## Identification of a crystal with a prescribed elastic constant C13 among crystals of space group P-3m1

To identify which of 12 crystals of space group P-3m1 reaches an elastic constant C13 of 204 GPa within 7 GPa, the elastic constant C13 is calculated candidate by candidate with PBE as implemented in the unnamed plane-wave code. The following table lists the candidates together with their volume per atom, taken from earlier calculations.

| candidate | volume per atom (Å³) |
|---|---|
| WMo3N4 | 10.13 |
| AlInCu2O4 | 12.19 |
| Sr2MgNb2PbO9 | 13.25 |
| SnPb2Se3 | 29.32 |
| ScAlCu2O4 | 11.65 |
| AuRhSn2 | 21.29 |
| Cs4PtRhF12 | 20.28 |
| BaSr2Ti3O9 | 12.47 |
| HfMoCN | 11.50 |
| ScGaCu2O4 | 12.22 |
| AgPtSn2 | 22.46 |
| La2Al3BiO9 | 11.03 |

Among crystals of space group P-3m1, a larger volume per atom has been found in earlier results to go mostly with a lower elastic constant C13, and the selection was guided accordingly.

A value of 8 GPa is found for the first candidate, Cs4PtRhF12.

To raise the result, a crystal with a smaller volume per atom is selected: WMo3N4 (10.13 Å³). Its calculation yields 208 GPa.

This crystal is therefore the one that was sought, and the search was concluded after two runs.